Here the question is which of 11 crystals that contain gallium gives a longitudinal speed of sound of 4.9 km/s. A deviation of 0.2 km/s is allowed. The longitudinal speed of sound is calculated candidate by candidate, using PET-OMat-S in UPET 0.3.1.

No calculation is needed for the mean atomic mass. It is known for every candidate, as listed.

```
candidate   structure  mean atomic mass (u)
GaCu6Sb          Pmm2                  71.6
Ga4SbAsP2         R3m                  67.2
YGa9In2N12         P1                  46.4
Ga4In3Sb7         R3m                 105.4
ScNbGa2        P4/mmm                  69.3
GaTlBi2          P3m1                 173.0
AlGa2As3         P3m1                  65.2
AlGa2BN4        P-42m                  29.2
GaAlN2           P3m1                  31.2
AlGa2In2P5        R3m                  55.1
Ga2Cu2Pt          R3m                  92.3
```

The choice is guided by earlier results. In crystals that contain gallium, the mean atomic mass and the longitudinal speed of sound mostly move in opposite directions. A higher mean atomic mass points to a lower longitudinal speed of sound.

The search begins with AlGa2In2P5. The longitudinal speed of sound is 5.5 km/s. This lies above the target. A higher mean atomic mass should help. Ga4SbAsP2 is taken next, with a mean atomic mass of 67.2 u. The result is 4.8 km/s. That is close enough to 4.9 km/s. So this crystal is the answer. It took two runs.